I tried to determine the pressure at which ZnAu2SiS4 (I-42m) reaches a band gap of 0.853 eV, allowing a deviation of 0.010 eV. All runs were done with r2SCAN in VASP. Runs were possible only at 0, 2, 4 and 6 GPa, so I had to choose from these values.

I started at 0 GPa and got 0.771 eV.

Since I had started at one end of the range and the result was too low, I could only move in one direction. I chose 2 GPa next, and it gave 0.856 eV.

That is close enough to the target of 0.853 eV, and the search ended after two runs.